For LiH2ClO (Cmcm), the share of Cl replaced by Br is sought at which the mean nearest-neighbour distance equals 1.443 Å to within 0.002 Å. Each run uses PBEsol in VASP. The available settings are limited to 0, 25, 50, 75 and 100 %.

At 100 %, the first run yields 1.459 Å. With the extreme setting already giving too high a value, only settings in one direction are left to test. Next is 50 %, with a result of 1.442 Å. The result lies within the tolerance, so the search stops here.